In this part we want to find the biaxial strain in the (010) plane at which the volume per atom of MgCd2Sn2S5 (Imm2) reaches 22.250 Å³, within 0.040 Å³. To answer this we ran calculations with PET-OMat-S in UPET. The calculations could be done at -0.8, 0, +0.8 and +1.6 % only.

The first run, at 0 %, gives 21.984 Å³. Our current value is too low. From physics we expect that stretching a crystal usually gives it more volume. Following that, we chose +0.8 %, and it gave 22.224 Å³. This is close enough to 22.250 Å³, and we are done after two runs.